Calculations with PET-OMAD-S in UPET are used to find the biaxial strain in the (100) plane that brings the volume per atom of Zr2TaNbSi4 (P2/m) to 17.45 Å³ within 0.02 Å³. Only the following settings can be evaluated: -2, -1, 0, +1 and +2 %.

At 0 %, the initial run gives 17.66 Å³.

At this stage the result is too high. It is known that stretching a crystal usually gives it more volume. The search therefore moves to -1 %, where the value is 17.57 Å³.

Using a linear estimate from the last two runs, the target lies at about -2.3 %. The nearest available setting, -2 %, gives 17.46 Å³.

The result agrees with the target of 17.45 Å³ within the tolerance, so no further runs are needed.